Goal: find the thickness of a film with (110) faces that brings the electron affinity of HgZnTe2 (I-42d) to 3.684 eV, give or take 0.010 eV. Method: HSE06, code: the unnamed code. Calculations can be done at 6.7, 8.9, 11.1 and 13.4 Å, and at no other setting.

At 6.7 Å the result is 3.607 eV. The first run sat at one end of the available range and came out too low, so only settings on one side remain. The next run uses 11.1 Å and gives 3.807 eV.

Since the results at 6.7 Å and 11.1 Å bracket the target, we pick 8.9 Å, which lies between them, and get 3.686 eV. The result lies within the tolerance, and we stop the search at this point.